### Selecting from crystals that contain antimony by volume per atom

Among 9 crystals that contain antimony, the search is for one with a volume per atom of 18.273 Å³ within 0.600 Å³, using r2SCAN+rVV10 calculations in VASP, one candidate at a time. Each candidate's mean atomic mass, known beforehand, appears in the table below.

| candidate | mean atomic mass (u) |
|---|---|
| GeBi2Sb2Te7 (P3m1) | 135.61 |
| Al2B4Sb3N3 (Amm2) | 42.04 |
| ScPdSb (half-Heusler) | 91.05 |
| GeBiSbTe4 (C2/m) | 130.54 |
| Al2In2SbP3 (Pm) | 62.29 |
| Ga4SbN3 (P3m1) | 55.33 |
| SnSb2Te4 (C2/m) | 124.66 |
| Al4In2Sb3N3 (P3m1) | 62.07 |
| Al2Ga2SbN3 (Cm) | 44.65 |

For crystals that contain antimony, earlier results point to a link: a higher mean atomic mass usually comes with a larger volume per atom. The search uses this as a guide.

Starting with GeBiSbTe4, the calculation gives 31.860 Å³.

Too high. Next comes Al4In2Sb3N3, whose mean atomic mass is lower, at 62.07 u, and its result is 18.656 Å³.

Thus the crystal being looked for is found after two runs.